Among 13 crystals that contain sulfur, one with a band gap of 3.065 eV (tolerance 0.100 eV) is sought. Each candidate is calculated in turn with HSE06 in PySCF. The crystal structures were relaxed beforehand with PBEsol. The table gives the known mean atomic mass for every candidate.

| candidate | structure | mean atomic mass (u) |
|---|---|---|
| LiGaS2 | P-3m1 | 35.2 |
| HgS | zinc blende | 116.3 |
| SnS | Pnma | 75.4 |
| Zn3TeSeS | Imm2 | 72.5 |
| K2S | P6_3/mmc | 36.8 |
| Zn2TeS | P-4m2 | 72.6 |
| Ag2BiSbS4 | C2/m | 84.3 |
| Zn2Pb2Te3S | Pm | 120.0 |
| Cd4TeSeS2 | P3m1 | 90.0 |
| Hg4TeS3 | P-43m | 128.3 |
| Pb4Se3S | P4/mmm | 137.2 |
| Pb4TeSeS2 | C2/m | 137.4 |
| Rb2S | antifluorite | 67.7 |

Guide: for crystals that contain sulfur, earlier results show a smaller band gap mostly where the mean atomic mass is higher.

First: Pb4Se3S, giving 0.513 eV. The result is too low. Rb2S, with the lower mean atomic mass of 67.7 u, follows and gives 3.021 eV. This matches 3.065 eV within the tolerance, so this crystal is the one looked for.